**Finding a crystal with a given band gap among crystals that contain zinc**

The search covers 11 crystals that contain zinc. Sought: a band gap of 1.8 eV within 0.1 eV, calculated with optPBE-vdW in VASP, one candidate per run.

Mean nearest-neighbour distance of each candidate, from earlier calculations:

| candidate | mean nearest-neighbour distance (Å) |
|---|---|
| La2MnZnO6 (R-3) | 2.0377 |
| Zn3Pt (P-6m2) | 2.6904 |
| ZnS (P3m1) | 2.3673 |
| ZnGeO3 (R-3) | 1.9268 |
| ZnInSbTe (R3m) | 2.7336 |
| ZnCd5Se6 (C2) | 2.6609 |
| Zn3Be2Se4S (I-4m2) | 2.3537 |
| NaZn2AlTe4 (I-42m) | 2.7115 |
| Zn2AlAuTe4 (I-42m) | 2.6871 |
| ZnAg2GeTe4 (I-4) | 2.7128 |
| ZnSnAs2 (I-42d) | 2.5514 |

Earlier results for crystals that contain zinc show that a larger mean nearest-neighbour distance mostly goes with a smaller band gap. This guides the choice of the next candidate.

1. Starting with ZnCd5Se6, the band gap comes out as 0.0 eV.
2. Since the value is below the target, La2MnZnO6 follows, with its smaller mean nearest-neighbour distance of 2.0377 Å. It gives 1.7 eV.

This crystal is the one sought. Search complete.